Target: a uniaxial stress of 3.84 GPa for Mg4Zn3O7 (Cm), within 0.70 GPa. The strain along [001] under uniaxial stress is varied. Runs use SevenNet-l3i5 in SevenNet. Runs are available only at -3, -1.5, +1.5 and +3 %.

First run: +3 %, giving 7.47 GPa. The value so far is too high. Since more stretching needs more tensile stress, the next setting is -1.5 %. It gives -3.59 GPa. A straight line through the last two runs reaches the target at about +1.5 %. The nearest setting available is +1.5 %. It gives 3.67 GPa. This meets the target of 3.84 GPa. No further runs.